This entry records the search for a crystal, among 11 crystals that contain cobalt, with a mean nearest-neighbour distance of 2.45 Å, within 0.01 Å. The mean nearest-neighbour distance is calculated with SevenNet-0 in SevenNet, one candidate at a time. The table below gives the known mean atomic mass for every candidate.

| candidate | structure | mean atomic mass (u) |
|---|---|---|
| Al2CoNi | P4/mmm | 42.9 |
| ErMnCoSi2 | I-4m2 | 67.5 |
| Co2CuAg | R3m | 72.3 |
| CoNiSi4 | Imma | 38.3 |
| Ti3Co2NiGe3 | Amm2 | 59.8 |
| Mg2Fe3Co3C2 | P4mm | 41.7 |
| CoNiPd2 | P-6m2 | 82.6 |
| Fe2CoNiPt3Rh | Pmm2 | 114.7 |
| TaNbCo4 | Pmma | 84.9 |
| CoNi3Pt8 | Pm-3m | 149.6 |
| Co6Cu5Ru3 | P3m1 | 69.6 |

In earlier results for crystals that contain cobalt, those with a higher mean atomic mass have, for the most part, a larger mean nearest-neighbour distance. The selection of candidates takes this into account. The initial calculation, for CoNiSi4, returns 2.32 Å. This lies below the target. With its higher mean atomic mass of 67.5 u, ErMnCoSi2 is calculated next and gives 2.45 Å. This is close enough to the target of 2.45 Å, and the search concludes with this crystal after two runs.